Among 15 crystals that contain nickel, the search looks for one with a formation energy of −1.90 eV/atom (within 0.03 eV/atom). Each candidate is calculated separately with PBEsol in Quantum ESPRESSO 7.5.

For each candidate, the mean nearest-neighbour distance is already known from previous calculations. These values are listed below.

| candidate | structure | mean nearest-neighbour distance (Å) |
|---|---|---|
| NiIr2 | CdI2 type | 2.5650 |
| ScNiO3 | P4mm | 1.9004 |
| NiPtGe2 | Pmc2_1 | 2.3929 |
| Ni2AgSn | F-43m | 2.6508 |
| Zr2Ni2Si3Ge | Pm | 2.4430 |
| In2NiSn | Heusler | 2.9903 |
| MnFeNi9Pt | P4mm | 2.4714 |
| Fe2CoNi | R-3m | 2.4781 |
| Ta2Ni3Ru2Si8 | R3m | 2.3919 |
| ZnNi | CsCl type | 2.4590 |
| FeNi3 | P4/mmm | 2.4600 |
| MnFeNi9Pt | Amm2 | 2.4569 |
| TiCo2NiSi2 | Pmc2_1 | 2.2858 |
| NiMo3 | Cu3Au type | 2.7054 |
| Fe5Ni | P-6m2 | 2.3793 |

The choice of candidates is guided by earlier results for crystals that contain nickel. In these, a larger mean nearest-neighbour distance has mostly come with a higher formation energy. MnFeNi9Pt (Amm2) is calculated first, with a result of −0.07 eV/atom. That is above the target. The next candidate therefore has a smaller mean nearest-neighbour distance: ScNiO3, at 1.9004 Å, which gives −1.90 eV/atom. ScNiO3 meets the target with −1.90 eV/atom. The search took two runs.